This search covers 10 crystals of three elements. It looks for an effective electron mass of 0.193 mₑ, within 0.010 mₑ. Each run is a PBE+D3 calculation in CP2K for a single candidate. For each candidate, the band gap was calculated earlier. The table below collects these values.

```
candidate	structure	band gap (eV)
AlBN2	R3m	3.213
Al6AsP5	P3m1	1.360
Al2AsP	R3m	1.466
ZnGeO3	R3c	1.182
Ga2TeSe	P3m1	0.369
InAlN2	R3m	0.531
MgGa2N2	R-3m	1.494
K4CdAs2	R-3m	0.653
GaAlAs2	P-4m2	0.938
AlGa2P3	P3m1	1.690
```

Earlier results for crystals of three elements show a trend. Those with a larger band gap mostly have a larger effective electron mass. This guides the choice of candidates. First, Ga2TeSe is tried. Its effective electron mass is 0.117 mₑ. Since the value is too low, GaAlAs2 follows. Its band gap of 0.938 eV is larger. The calculation gives 0.067 mₑ. The rule of thumb fails for GaAlAs2. Its result lies further from the target. Other factors besides the band gap matter. Since the value is too low, AlGa2P3 follows. Its band gap of 1.690 eV is larger. The calculation gives 0.400 mₑ. A linear estimate from the last two results gives a band gap of about 1.223 eV. The closest remaining candidate is ZnGeO3, with 1.182 eV. Its result is 0.191 mₑ. The condition is fulfilled by this crystal. No further candidates are examined.